# Screening films that contain nitrogen by minimum direct gap

Which of 10 films that contain nitrogen has a minimum direct gap of 0.292 eV, within 0.050 eV? The minimum direct gap is calculated for one candidate at a time with PBEsol in Quantum ESPRESSO. Each candidate's mean nearest-neighbour distance is already available from earlier calculations, as shown here.

```
candidate           crystal structure                   film  mean nearest-neighbour distance (Å)
BaSiN2(001)                      Cmce                  3.8 Å                                1.879
Sr3AlN3(0001)                  P6_3/m                  5.3 Å                                2.149
YScIn2N4(010)                    C2/m                  6.7 Å                                2.152
AlGaB2N4(11-20)                  P3m1                  4.3 Å                                1.579
YSc4N5(110)                      I4/m                 15.3 Å                                2.150
Al3Ga2InN6(010)                    Cm                  4.8 Å                                1.854
Ga2In2AsPN2(11-20)                  –  7 Å, P at the surface                                2.147
MgSiN2(110)                     I-42d                 14.7 Å                                1.813
GaAlN2(110)                    P4/mmm                 10.3 Å                                2.048
Y2ScInN4(11-20)                   R3m                  5.0 Å                                2.145
```

The choice follows a trend from earlier results for films that contain nitrogen: where the mean nearest-neighbour distance is larger, the minimum direct gap is mostly smaller.

Ga2In2AsPN2(11-20) is calculated first and gives 0.458 eV. Since the value exceeds the target, we pick YScIn2N4(010), with a larger mean nearest-neighbour distance of 2.152 Å. Its result is 0.305 eV. This crystal is the one that was looked for, so the search ends after two runs.